This search covered 16 crystals of space group P3m1 that contain nitrogen and sought a formation energy of −0.291 eV/atom, within 0.050 eV/atom. Each candidate was calculated individually with LDA using CP2K 2026.2.

For each candidate, the volume per atom had been obtained in earlier calculations. These values are shown below.

| candidate | volume per atom (Å³) |
|---|---|
| AlGa3AsN3 | 13.38 |
| Ga4SbN3 | 14.82 |
| ScIn2BN4 | 12.66 |
| Al5InPN5 | 12.22 |
| AlIn2AsN2 | 16.68 |
| In8Sb3As4N | 28.17 |
| Al2GaB3N6 | 8.12 |
| Ga3P2N | 16.79 |
| AlInB2N4 | 9.04 |
| Al3P2N | 16.44 |
| GaSbN2 | 15.51 |
| YGaN2 | 14.30 |
| AlB5P2N4 | 10.40 |
| YAl2GaN4 | 12.07 |
| In3P2N | 21.50 |
| Al4AsN3 | 12.91 |

Among crystals of space group P3m1 that contain nitrogen, a larger volume per atom had mostly gone with a higher formation energy in earlier results, and this was used to select the next candidate. For Ga4SbN3, calculated first, the formation energy came out as −0.468 eV/atom. The result fell short of the target, so a candidate with a larger volume per atom was calculated next. For AlIn2AsN2, with 16.68 Å³, the result was −0.269 eV/atom. The search among crystals ended here, as this candidate matched the target within the tolerance.